**A survey of films with (11-20) faces for a chosen electron affinity**

The aim is to identify one of 11 films with (11-20) faces with an electron affinity of 4.47 eV, accurate to 0.10 eV, and r2SCAN calculations in GPAW 26.7.0 are carried out candidate by candidate. As a starting point, the band gap of every candidate is available from earlier calculations, and these values are given in the following table.

| candidate | crystal structure | film | band gap (eV) |
|---|---|---|---|
| InBP2(11-20) | R3m | 3.6 Å | 1.407 |
| Ga2SbAs(11-20) | P3m1 | 6.2 Å | 0.724 |
| Li2HCl(11-20) | R-3m | 8.3 Å | 4.129 |
| MgPbTeSe(11-20) | R3m | 6.4 Å | 0.976 |
| Al2AsP(11-20) | R3m | 5.9 Å | 0.634 |
| Na2PdC2(11-20) | P-3m1 | 6.7 Å | 0.716 |
| InBiTe2(11-20) | R-3m | 4.5 Å | 0.741 |
| Zn2HgTe3(11-20) | P3m1 | 6.6 Å | 1.723 |
| RbYS2(11-20) | R-3m | 6.1 Å | 2.149 |
| AlTlAsP(11-20) | P3m1 | 6.2 Å | 0.741 |
| Si3Ge2Sn(11-20) | P3m1 | 6.0 Å, H-capped | 1.718 |

Earlier results for films with (11-20) faces show that those with a larger band gap mostly have a smaller electron affinity, and this trend guided the choice of candidates.

The search starts with Zn2HgTe3(11-20), for which the calculation gives 3.65 eV.

Because the last value is too low, InBiTe2(11-20) is chosen next for its smaller band gap of 0.741 eV, yielding 3.84 eV.

Since the target is undershot, the next candidate is Al2AsP(11-20), whose band gap is smaller at 0.634 eV, and it returns 5.02 eV.

As the result exceeds the target, the search turns to a crystal with a larger band gap, namely Ga2SbAs(11-20) (0.724 eV), and obtains 4.54 eV.

The crystal thus satisfies the requirement, and the search concluded after four runs.